The aim is to find the pressure at which the volume per atom of HfAu2 (I4/mmm) reaches 17.499 Å³, within 0.040 Å³. Calculations with WC in SIESTA 5.4.2 are used to answer this. At settings other than 0, 3, 6 and 9 GPa, no runs could be done.

Starting at 9 GPa gives a value of 17.248 Å³. Up to this point the value was too low. It is known that pressure lowers the volume per atom, so the search moved to 6 GPa and obtained 17.492 Å³. This is within the tolerance, so the search ended after two runs.